This brief seeks the biaxial strain in the (100) plane that brings the in-plane stress of SnO2 (rutile) to -8.887 GPa within 0.800 GPa, using r2SCAN+rVV10 in the unnamed plane-wave code. Only the following settings can be calculated: -3, -1.5, +1.5 and +3 %.

The first run, at +1.5 %, gives 4.219 GPa. So far the value is too high. It is known that more stretching needs more tensile stress. Accordingly, -3 % is tried next and gives -8.468 GPa. That is close enough to -8.887 GPa, and the search finishes here.